# Finding the biaxial strain in the (001) plane at which LiInO2 (P4/nmm) reached the strain normal to the plane we wanted

The question was at which biaxial strain in the (001) plane the strain normal to the plane of LiInO2 (P4/nmm) would reach 0.9 %, within 0.1 %, and we answered it with LDA calculations in SIESTA 5.4.2. Only the settings -1.5, -0.75, +0.75 and +1.5 % are admissible for the calculations.

We started at +0.75 % and got -0.5 %. At this point the value was too low. We knew that a crystal that is stretched in a plane usually gets thinner across it, so we moved to -1.5 %, which gave 1.0 %. So we had hit the target within the tolerance and stopped. By interpolation between the runs, the setting for exactly 0.9 % was about -1.350 %.